For AlBN2 (P3m1), the pressure that gives a maximum zone-centre phonon frequency without LO shift of 1033 cm⁻¹, within 3 cm⁻¹, is sought here with PBEsol in Quantum ESPRESSO 7.5. The accessible settings are limited to 0, 4, 8 and 16 GPa, and no intermediate values can be run.

The search starts at 0 GPa, which gives 1020 cm⁻¹. Because the opening run used the extreme setting and fell short of the target, the remaining options all lie on one side of it. Next in line is 4 GPa, with a result of 1034 cm⁻¹. After two runs, the search ends at 4 GPa, where the result of 1034 cm⁻¹ meets the target of 1033 cm⁻¹.